Selection of a crystal with a given Fermi velocity from crystals of space group Pmma

Among 11 crystals of space group Pmma, a crystal with a Fermi velocity of 5.3 ×10⁵ m/s (tolerance 0.1 ×10⁵ m/s) is sought. Candidates are calculated one after the other with HSE06 using the unnamed plane-wave code.

Known values of the mean atomic mass are given for all candidates in the following table.

| candidate | mean atomic mass (u) |
|---|---|
| CuW | 123.7 |
| IrMo | 144.1 |
| TiPd | 77.1 |
| NiMo | 77.3 |
| CoMo | 77.4 |
| CoW | 121.4 |
| RuW | 142.5 |
| NiW | 121.3 |
| VPt | 123.0 |
| IrW | 188.0 |
| TiIr | 120.0 |

For crystals of space group Pmma, a higher Fermi velocity has mostly been found together with a higher mean atomic mass in earlier results, and candidates are chosen on this basis.

The search is begun with IrW, for which 6.5 ×10⁵ m/s is obtained.

Too high a value calls for a lower mean atomic mass, and IrMo, with 144.1 u, is calculated next, yielding 6.7 ×10⁵ m/s.

With IrMo, the distance to the target increases, so the mean atomic mass cannot be the only relevant quantity. The search is carried on. Since the result is too high, a lower mean atomic mass is required. The candidate CoMo (77.4 u) gives 5.4 ×10⁵ m/s.

The crystal looked for is thus identified, its result matching the target of 5.3 ×10⁵ m/s.